This search asks which of 11 crystals of space group Pnma has a mean nearest-neighbour distance of 1.6147 Å, within 0.0400 Å. We calculate the mean nearest-neighbour distance with PBEsol in the unnamed code, one candidate at a time.

The following table gives the known mean atomic mass for all candidates.

```
candidate	mean atomic mass (u)
TlAgS	114.8
CuPSe	57.8
BaF2	58.4
BaBr2	99.0
MoAs	85.4
PbCl2	92.7
CsSnCl3	71.6
BaCl2	69.4
GaInO3	46.5
SnSO4	35.8
PtWSi	135.7
```

This trend holds for crystals of space group Pnma in earlier results: as the mean atomic mass gets higher, the mean nearest-neighbour distance mostly gets larger. It guides which candidate comes next.

First, we calculate CsSnCl3 and obtain 2.8251 Å.

That is too high, so the next candidate has a lower mean atomic mass: SnSO4, at 35.8 u. It gives 1.6174 Å.

With this result inside the tolerance, the search is complete.